I have 10 films with (11-20) faces that contain germanium to choose from and want one with an ionisation energy of 4.695 eV, within 0.010 eV. The ionisation energy is calculated with PBE in SIESTA, candidate by candidate. All structures come from an earlier relaxation with PBEsol.

The table shows the band gap of the candidates, taken from earlier calculations.

```
candidate         crystal structure             film  band gap (eV)
Si2GeSn(11-20)                 P3m1  8.1 Å, H-capped           1.43
Si3Ge2C(11-20)                 P3m1            3.6 Å           0.53
GeTe(11-20)                     R3m           10.4 Å           0.60
Ge2Sn3C(11-20)                 P3m1            4.1 Å           0.42
Si3Ge(11-20)                    R3m  3.9 Å, H-capped           2.17
SiGeSn(11-20)                  P3m1  8.3 Å, H-capped           1.14
Si3GeSnC3(11-20)                R3m            6.7 Å           0.23
Si2Ge3Sn(11-20)                P3m1  6.1 Å, H-capped           1.59
Si2GeC(11-20)                  P3m1            8.6 Å           0.00
SiGe(11-20)                    R-3m  5.9 Å, H-capped           1.57
```

Among films with (11-20) faces that contain germanium, a larger band gap mostly goes with a higher ionisation energy, as earlier results show. This tells me which candidate to try.

1. I begin the search with Si3Ge(11-20) and obtain an ionisation energy of 5.043 eV.
2. That is too high, so I turn to a crystal with a smaller band gap: SiGeSn(11-20), whose band gap is 1.14 eV. It gives 4.512 eV.
3. If I draw a straight line through the last two results, the target falls at a band gap of about 1.49 eV. The closest remaining candidate is Si2GeSn(11-20), at 1.43 eV, and it yields 4.697 eV.

This crystal meets the requirement, so no further candidates need to be checked.